With r2SCAN in the unnamed code, 10 lead-doped crystals are calculated one at a time until a change in volume per atom within 0.2 % of 2.4 % is found.

The table below lists the distance to the site's neighbours of each candidate, taken from earlier calculations.

```json
[
  {"candidate": "HfTi4N4", "crystal structure": "I4/m", "defect": "Pb-doped, cell of 36 atoms", "mean distance to neighbours (Å)": 2.408},
  {"candidate": "Zr3HfTiN5", "crystal structure": "R3m", "defect": "Pb-doped, cell of 40 atoms", "mean distance to neighbours (Å)": 2.448},
  {"candidate": "ZrTiSn2", "crystal structure": "Pmn2_1", "defect": "Pb-doped, cell of 32 atoms", "mean distance to neighbours (Å)": 3.061},
  {"candidate": "TiAl", "crystal structure": "P4/mmm", "defect": "Pb-doped, cell of 32 atoms", "mean distance to neighbours (Å)": 2.926},
  {"candidate": "GaInSb2", "crystal structure": "Cm", "defect": "Pb-doped, cell of 32 atoms", "mean distance to neighbours (Å)": 3.170},
  {"candidate": "Li2Mg", "crystal structure": "Cmcm", "defect": "Pb-doped, cell of 36 atoms", "mean distance to neighbours (Å)": 3.127},
  {"candidate": "CaAl2O4", "crystal structure": "P2_1/m", "defect": "Pb-doped, cell of 28 atoms", "mean distance to neighbours (Å)": 2.249},
  {"candidate": "SrCu2Sb2", "crystal structure": "Cmme", "defect": "Pb-doped, cell of 30 atoms", "mean distance to neighbours (Å)": 2.731},
  {"candidate": "AlAgHg2S4", "crystal structure": "I-42m", "defect": "Pb-doped, cell of 40 atoms", "mean distance to neighbours (Å)": 2.850},
  {"candidate": "AlGaO3", "crystal structure": "R3c", "defect": "Pb-doped, cell of 40 atoms", "mean distance to neighbours (Å)": 2.243}
]
```

Earlier results for lead-doped crystals show that those with a larger distance to the site's neighbours mostly have a smaller change in volume per atom. This guides the choice of candidates.

The search starts with Pb-doped SrCu2Sb2, which gives 0.5 %. Since the value lies below the target, Pb-doped Zr3HfTiN5 is chosen for its smaller distance to the site's neighbours of 2.448 Å. Its result is 2.5 %. The value 2.5 % for Pb-doped Zr3HfTiN5 satisfies the target of 2.4 %, which ends the search after two runs.